How to screen crystals that contain titanium for a target band gap

Here we look for a crystal with a band gap of 2.368 eV, within 0.080 eV, among 13 crystals that contain titanium. One candidate at a time is calculated with PBEsol using Quantum ESPRESSO 7.5. Here is the mean nearest-neighbour distance of every candidate, taken from earlier calculations:

<table>
<tr><th>candidate</th><th>mean nearest-neighbour distance (Å)</th></tr>
<tr><td>Hf2Ti3CN4 (I4mm)</td><td>2.1102</td></tr>
<tr><td>Ti3Sn (P6_3/mmc)</td><td>2.8814</td></tr>
<tr><td>CdTiO3 (R-3c)</td><td>2.0090</td></tr>
<tr><td>ZrTi3O8 (Pmmm)</td><td>1.9645</td></tr>
<tr><td>TiW2CN2 (P-6m2)</td><td>2.1549</td></tr>
<tr><td>Sc2Ti2Se7 (C2/m)</td><td>2.4583</td></tr>
<tr><td>Ti2Al3Ru (I-4m2)</td><td>2.6637</td></tr>
<tr><td>TiSn3O8 (P3m1)</td><td>1.8629</td></tr>
<tr><td>Ti6TaWC8 (P2/m)</td><td>2.1522</td></tr>
<tr><td>Hf3TiO8 (Pmmm)</td><td>2.1280</td></tr>
<tr><td>Ti2V2Si3Ge (Pmm2)</td><td>2.4991</td></tr>
<tr><td>BaSrTi2O6 (P4mm)</td><td>2.0782</td></tr>
<tr><td>BaTi2PbO6 (P4/mmm)</td><td>2.1302</td></tr>
</table>

Since earlier results for crystals that contain titanium show that a larger mean nearest-neighbour distance mostly comes with a smaller band gap, the mean nearest-neighbour distance gives us a hint about where to look.

1. Starting with Ti3Sn, the calculation yields 0.000 eV.
2. That falls short, so the next candidate is Ti6TaWC8, with a smaller mean nearest-neighbour distance of 2.1522 Å. Its result is 0.000 eV.
3. Because the result is too low, we choose TiSn3O8, whose mean nearest-neighbour distance of 1.8629 Å is smaller. Its result is 2.355 eV.

This is the crystal we were looking for, so the search is finished.